Sought is the one among 13 crystals of two elements whose bulk modulus equals 195.72 GPa within 7.00 GPa. Each candidate is calculated in turn with PBE using CP2K. From earlier calculations, the volume per atom of every candidate is already known, as listed below.

| candidate | structure | volume per atom (Å³) |
|---|---|---|
| NbTe4 | P4/mcc | 31.1 |
| ScSb | rock salt | 25.6 |
| TaRe2 | I4/mmm | 15.9 |
| YN | NiAs type | 15.1 |
| Li2Ag | P6/mmm | 16.4 |
| PtSi | rock salt | 16.1 |
| CrSi2 | P6_222 | 11.8 |
| MnS | rock salt | 17.1 |
| TaGe | rock salt | 18.2 |
| InPt3 | Cu3Au type | 16.6 |
| OsAs2 | Pnnm | 17.5 |
| Li3Ga | Fm-3m | 16.4 |
| Bi4As | I4/mmm | 30.2 |

Earlier results for crystals of two elements show that those with a larger volume per atom mostly have a lower bulk modulus. This guides the choice of candidates. Starting with MnS, the calculation gives 57.08 GPa. Too low. Moving to a smaller volume per atom, the next choice is YN (15.1 Å³), which yields 146.64 GPa. The next candidate, CrSi2, has a smaller volume per atom (11.8 Å³), as the last result was too low. It gives 194.79 GPa. This is the crystal that was looked for, and the search ends here.